Adjusting the pressure to set the lattice parameter c of Zn2SeS (P3m1)

At which pressure does the lattice parameter c of Zn2SeS (P3m1) reach 12.68 Å, within 0.01 Å? Calculations with r2SCAN+D3(BJ) in the unnamed code answer this. We are restricted to the settings 0, 1, 2 and 3 GPa, since these are the only ones for which calculations can be run.

A first calculation at 2 GPa yields 12.63 Å. The value so far is too low. Since pressure usually shortens the lattice parameters, the next setting lies on the side that corrects this, and it is 1 GPa. It gives 12.68 Å. This is close enough to the target, and no further run is needed.